## Search across crystals of two elements for a given elastic constant C44

Target: an elastic constant C44 of 28.88 GPa, within 3.00 GPa, among 12 crystals of two elements. Candidates are calculated sequentially with MEAM in LAMMPS.

The volume per atom of each candidate is known from earlier calculations and is listed below.

```
candidate           volume per atom (Å³)
Pd8Mo (I4/mmm)                     14.75
YMg (CsCl type)                    26.61
CoPt7 (Fm-3m)                      14.71
Ni8W (I4/mmm)                      11.34
MgAl7 (R-3m)                       17.30
Li7Mg (Im-3m)                      20.70
Co2Cu (P-3m1)                      11.39
NiPd5 (P-3m1)                      14.22
Cu3Pt2 (R-3m)                      13.44
MnNi3 (Cu3Au type)                 11.29
Co2Cu (CdI2 type)                  11.39
AlN (zinc blende)                  10.40
```

The search draws on a trend seen in earlier results for crystals of two elements, where a larger volume per atom mostly comes with a lower elastic constant C44.

The first candidate is Li7Mg, with a calculated elastic constant C44 of 6.40 GPa.

The result lies below the target. We therefore move to a smaller volume per atom and try MgAl7 (17.30 Å³), which gives 28.78 GPa.

The result for MgAl7, 28.78 GPa, lies close enough to 28.88 GPa, and the search ends after two runs.